**Screening crystals of space group P3m1 for a specified effective hole mass**

One candidate at a time, the effective hole mass of 9 crystals of space group P3m1 is calculated with AM05 in Quantum ESPRESSO 7.5 until one comes to 0.67 mₑ, within 0.02 mₑ. All calculations start from structures previously relaxed with PBEsol.

The band gap of each candidate is known from previous calculations:

\begin{tabular}{lr}
\hline
candidate & band gap (eV) \\
\hline
ZnBeCdSe3 & 1.11 \\
CaZnCdSe3 & 0.96 \\
Mg4TeS3 & 1.45 \\
LaY3O6 & 4.05 \\
NaLi5As2 & 0.78 \\
Zn4TeS3 & 0.31 \\
Ga2InN3 & 0.47 \\
NaLi5Bi2 & 0.48 \\
Sc2InN3 & 1.71 \\
\hline
\end{tabular}

For crystals of space group P3m1, previous results link a larger band gap to a larger effective hole mass in most cases, which informs the next choice. The search starts with CaZnCdSe3, which gives 0.50 mₑ. Too low. The next choice is Sc2InN3, whose band gap is larger at 1.71 eV. It yields 0.66 mₑ. The target of 0.67 mₑ is met by Sc2InN3, at 0.66 mₑ, after two runs.